Which of 13 crystals of four elements has an effective hole mass of 2.328 mₑ (tolerance 0.080 mₑ)? Candidates are evaluated sequentially with PBE in Quantum ESPRESSO. Crystal structures were relaxed beforehand with LDA.

Previously calculated band gaps for all candidates are as follows.

| candidate | structure | band gap (eV) |
|---|---|---|
| AlGaIn2O6 | R3 | 2.43 |
| Sc2AlInN4 | Pmmm | 0.85 |
| BaZr2PbO6 | Amm2 | 3.55 |
| GaIn2BiO6 | R3 | 1.78 |
| TaAlGe2O6 | Fm-3m | 2.07 |
| InCdS2Cl | P2/m | 0.79 |
| ZrHfNi2Sn2 | R3m | 0.47 |
| SrLi2GeS4 | I-42m | 2.07 |
| BaSrZr2O6 | Amm2 | 3.38 |
| CsKH2F4 | I422 | 6.73 |
| LuGaIn2O6 | R3 | 2.43 |
| Rb2TeBr3Cl3 | Fmm2 | 1.85 |
| AlCdS2Cl | P2/m | 1.43 |

Among crystals of four elements, previous calculations indicate that those with a larger band gap mostly have a larger effective hole mass, which is used to select the next candidate.

Initial candidate: ZrHfNi2Sn2, with 0.597 mₑ. The result is too low. Next is a crystal with a larger band gap: BaZr2PbO6, with 3.55 eV. It gives 1.642 mₑ. The last value lies below the target. Moving to a larger band gap, CsKH2F4 (6.73 eV) is calculated, and 2.328 mₑ is obtained. This crystal meets the criterion. The search ends after three runs.